# Screening crystals of space group Fm-3m by refractive index

Among 11 crystals of space group Fm-3m, which one reaches a refractive index of 1.36, within 0.02? We calculate the refractive index with PBE in the unnamed code, candidate by candidate. Previous calculations already give one property for each candidate. That property is the minimum direct gap. The table shows it.

<table>
<tr><th>candidate</th><th>minimum direct gap (eV)</th></tr>
<tr><td>Rb2SiF6</td><td>6.95</td></tr>
<tr><td>Rb2ZrCl6</td><td>3.64</td></tr>
<tr><td>Rb2SnCl6</td><td>2.53</td></tr>
<tr><td>Cs2SnCl6</td><td>2.65</td></tr>
<tr><td>Cs2PtCl6</td><td>2.02</td></tr>
<tr><td>Cs2SiF6</td><td>6.86</td></tr>
<tr><td>BaSrTi2O6</td><td>1.81</td></tr>
<tr><td>Na2SnCl6</td><td>2.32</td></tr>
<tr><td>Tl2SnCl6</td><td>2.45</td></tr>
<tr><td>K2SiF6</td><td>7.18</td></tr>
<tr><td>LiInTl2F6</td><td>4.08</td></tr>
</table>

Among crystals of space group Fm-3m, a larger minimum direct gap mostly goes with a lower refractive index. Earlier results show this. It guides which candidate to try next.

1. We start with Na2SnCl6. The result is 1.69.
2. The last result is too high. So the next candidate has a larger minimum direct gap: Rb2ZrCl6, at 3.64 eV. It gives 1.67.
3. The result is too high. Cs2SiF6 has a larger minimum direct gap, namely 6.86 eV. It comes out at 1.40.
4. Above the target, so we move to a larger minimum direct gap. K2SiF6 (7.18 eV) yields 1.36.

So K2SiF6 is the answer: it gives 1.36. The search used four runs.